To find which of 13 films that contain oxygen has a band gap of 2.90 eV, within 0.10 eV, we run r2SCAN calculations in VASP 6.6.1 on one candidate at a time. From earlier calculations we already know the mean nearest-neighbour distance for each candidate:

```
candidate	crystal structure	film	mean nearest-neighbour distance (Å)
LaCuSO(100)	P4/nmm	7.9 Å	2.266
K2O(110)	antifluorite	6.7 Å	2.682
TiO2(001)	Pbcn	9.8 Å	1.837
ZrTiO4(100)	Pmma	7.8 Å	1.928
NbAlO4(010)	P2_12_12	7.4 Å	1.862
KTlO(010)	C2/m	7.2 Å	2.391
Mg5ZnO6(010)	Cmmm	19.0 Å	2.093
MgZnO2(010)	Cm	6.5 Å	1.906
LiBO2(010)	P2_1/c	4.4 Å	1.399
CdO(11-20)	wurtzite	7.3 Å	2.144
ZrGeO4(010)	P2_1/c	9.3 Å	1.866
YAsO4(110)	I4_1/amd	10.0 Å	1.794
SnO2(100)	rutile	9.7 Å	2.033
```

In earlier results for films that contain oxygen, the band gap mostly falls as the mean nearest-neighbour distance rises, so a larger mean nearest-neighbour distance points to a smaller band gap. This guides our choice.

First comes KTlO(010): 1.72 eV. Too low. We pick a crystal with a smaller mean nearest-neighbour distance, CdO(11-20) (2.144 Å), and get 0.99 eV. Against the rule of thumb, CdO(11-20) took us away from the target. The mean nearest-neighbour distance alone does not decide the result, so the search goes on. Since the value is too low, the next candidate has a smaller mean nearest-neighbour distance: YAsO4(110) with 1.794 Å, giving 4.27 eV. The last two results give a linear estimate of about 1.940 Å for the mean nearest-neighbour distance. Of the remaining crystals, ZrTiO4(100), at 1.928 Å, is nearest, and it gives 2.84 eV. So this is the crystal we wanted, found after four runs.